Search over biaxial strain in the (110) plane for a prescribed mean nearest-neighbour distance in LaRhGe3 (I4mm)

The aim is to find the biaxial strain in the (110) plane at which the mean nearest-neighbour distance of LaRhGe3 (I4mm) equals 2.589 Å to within 0.002 Å. Calculations were performed with MACE-MPA-0 in MACE 0.3.16. Within this data set, the setting takes the values -2.4, -1.2, 0, +1.2 and +2.4 % only.

Starting at 0 %, the calculation gives 2.603 Å.

The value obtained so far is too high, and stretching a crystal usually moves its atoms apart. The search therefore moved to −1.2 %, where the result is 2.589 Å. This is within the tolerance, and the search ends after two runs.